## Reaching a target in-plane stress in CoNiSi2 (Pmc2_1) through the biaxial strain in the (001) plane

To find the biaxial strain in the (001) plane at which CoNiSi2 (Pmc2_1) has an in-plane stress of -1.49 GPa (within 0.30 GPa), I ran PET-OMat-S calculations in UPET. Calculations can only be done at -1, -0.5, +0.5 and +1 %.

Starting at +1 %, the result is 2.44 GPa. So far the value is too high. The next setting follows from the fact that more stretching needs more tensile stress, which points to -0.5 %. Its result is -1.35 GPa. That is within the tolerance, so the search stops here.